This entry records a search for the share of Ta replaced by V at which TaNbC2 (C2/m) attains a mean nearest-neighbour distance of 2.1559 Å to within 0.0050 Å, using PBE in CP2K 2026.2. Calculations for this entry are available only at 0, 33.3, 66.7 and 100 %.

Starting at 33.3 %, the calculation gives 2.1866 Å. The result is above what is sought. To learn which way the setting should change, a second calculation is done at 0 %, which gives 2.2216 Å.

A straight line through the last two runs reaches the target at about 63 %. The nearest available setting is 66.7 %, which gives 2.1557 Å. This meets the target of 2.1559 Å within the tolerance, and the search is complete.